Which biaxial strain in the (0001) plane gives ZnBeTeSe (P3m1) a volume per atom of 21.65 Å³, within 0.03 Å³? To find out, we calculate the volume per atom with PET-OMat-S+D3(BJ) in UPET at several settings. The choice is restricted to -1.5, -1, -0.5 and 0 %, since these are the only settings at which a run can be made.

The first run, at 0 %, gives 22.19 Å³. So far the value is too high. Physics gives a clear hint here: stretching a crystal usually gives it more volume. Following that hint, we move to -0.5 % and obtain 22.01 Å³. A linear estimate from the last two runs puts the target near -1.50 %. The nearest setting we can use is -1.5 %, and it gives 21.67 Å³. That is close enough to the target of 21.65 Å³, so we stop.